**Which pressure brings the mean nearest-neighbour distance of HfB2 (P6/mmm) to a set value**

The task is to find the pressure at which the mean nearest-neighbour distance of HfB2 (P6/mmm) reaches 2.0196 Å, within 0.0010 Å. We answer it with r2SCAN calculations in VASP. Here the available settings are 0, 2.5, 5 and 10 GPa, and results exist for no others.

Starting at 0 GPa, the result is 2.0424 Å. We know that pressure usually brings the atoms closer together. With the value so far too high, this tells us to continue with 5 GPa, and that run yields 2.0303 Å. On a straight line through the last two points, the target lies at about 9.4 GPa. The closest setting we can use is 10 GPa, and there the result is 2.0190 Å. That is close enough to the target, and the search is complete after three runs.